This entry searches 11 crystals that contain beryllium for a minimum direct gap of 4.36 eV within 0.20 eV, calculating one candidate at a time by r2SCAN in VASP.

From earlier calculations, the candidates have the volumes per atom shown here.

| candidate | structure | volume per atom (Å³) |
|---|---|---|
| BeTeO4 | I-4 | 14.81 |
| KBe2BCl2O3 | R32 | 16.40 |
| BeSnAs2 | I-42d | 22.28 |
| Be2GeSnAs4 | I-4 | 21.05 |
| BeSe | zinc blende | 17.25 |
| BeS | NiAs type | 12.38 |
| BeF2 | fluorite | 7.69 |
| BeCd3TeSe3 | P3m1 | 27.34 |
| CaBe2As2 | P-3m1 | 17.72 |
| Mg2BeSeS2 | P3m1 | 20.90 |
| ZnBeTeS | R3m | 21.38 |

In earlier results for crystals that contain beryllium, crystals with a larger volume per atom mostly had a smaller minimum direct gap. I rely on this when picking the next candidate.

For BeTeO4, the first candidate, the result is 3.75 eV. The value falls short of the target. Next comes BeS, with a smaller volume per atom of 12.38 Å³, and it gives 4.05 eV. A straight line through the last two results puts the target at a volume per atom of about 9.87 Å³. Of the candidates left, BeF2 comes nearest with 7.69 Å³, and it gives 8.58 eV. After three runs, I have not found a suitable crystal. The results and the search rule place the volume per atom of the wanted crystal between 7.69 Å³ and 12.38 Å³, and no candidate left untried lies in that interval. The nearest value I obtained was 4.05 eV, for BeS.